A crystal with a set density of states near the Fermi level, sought among films that contain oxygen

The 13 candidates are films that contain oxygen, and the aim is a density of states near the Fermi level of 0.643 states/eV per atom within 0.020 states/eV per atom. Calculations use PBE in SIESTA, one candidate per run.

Values of mean nearest-neighbour distance from earlier calculations are given for each candidate in the table below.

```
candidate          crystal structure                     film  mean nearest-neighbour distance (Å)
NiO(110)                           –   9 Å, Ni at the surface                                 1.98
LiO2(001)                       Pnnm                    3.9 Å                                 1.57
Ba6Sr4Pd5O15(100)                  –  10 Å, Sr at the surface                                 2.21
Ti2O3(10-11)                    R-3c                    8.3 Å                                 1.92
CuO(101)                    P4_2/mmc                    5.0 Å                                 1.87
Tl2CO(11-20)                    P3m1                    5.8 Å                                 2.28
Ba6Pd5Pb4O15(100)                  –  10 Å, Pb at the surface                                 2.21
PtIrO4(010)                     Cmmm                    9.7 Å                                 1.98
Sc2S2O(0001)                       –    7 Å, S at the surface                                 2.33
IrO2(110)                     rutile                   12.6 Å                                 1.97
Ru5S2O8(100)                       –   11 Å, S at the surface                                 1.99
Ir5S2O8(100)                       –   11 Å, S at the surface                                 2.01
RhO2(001)                     rutile                    4.6 Å                                 1.90
```

Previous results for films that contain oxygen indicate that a larger mean nearest-neighbour distance mostly comes with a lower density of states near the Fermi level. Candidates were chosen with this in mind.

First candidate: Ru5S2O8(100). Result: 0.597 states/eV per atom. The value lies below the target. A smaller mean nearest-neighbour distance is therefore sought, and IrO2(110), at 1.97 Å, gives 0.636 states/eV per atom. The crystal sought has been found.